Using Quantum ESPRESSO 7.5 with PBE, we locate the pressure at which Mg2Ge (antifluorite) reaches a lattice parameter a of 6.386 Å to within 0.004 Å. The available settings are limited to 0, 0.5, 1 and 1.5 GPa.

The first run, at 0 GPa, gives 6.416 Å. So far the result is too high. From physics, pressure usually shortens the lattice parameters. This points to 1 GPa, and the run gives 6.375 Å. A linear estimate from the last two runs places the target near 0.73 GPa. We run the closest available setting, 0.5 GPa, and obtain 6.396 Å. The target of 6.386 Å falls between the results of the adjacent settings 0.5 GPa and 1 GPa. Both miss the tolerance, so the search finds no suitable setting. The best of the two is 0.5 GPa, which gives 6.396 Å, and a straight line between the results meets the target at about 0.74 GPa.